# Finding the biaxial strain in the (001) plane at which MnAlInNi (P4/mmm) reaches a target mean nearest-neighbour distance

Calculations with PBEsol in VASP 6.6.1 were used to determine the biaxial strain in the (001) plane at which MnAlInNi (P4/mmm) attains a mean nearest-neighbour distance of 2.588 Å, within 0.001 Å. Only the settings 0, +1, +2 and +3 % are accessible in the present set of runs.

A first calculation at 0 % results in 2.585 Å. At this stage the result was too low. It is known that stretching a crystal usually moves its atoms apart, so +2 % was chosen next, giving 2.592 Å. The linear estimate from the last two runs is about +0.9 %. Choosing the nearest setting, +1 %, gives 2.588 Å. The result agrees with the target of 2.588 Å within the tolerance, so the search stopped here.

The runs described above are listed below in the order in which they were performed.

\begin{tabular}{lr}
\hline
strain (\%) & mean nearest-neighbour distance (Å) \\
\hline
0 & 2.585 \\
2 & 2.592 \\
1 & 2.588 \\
\hline
\end{tabular}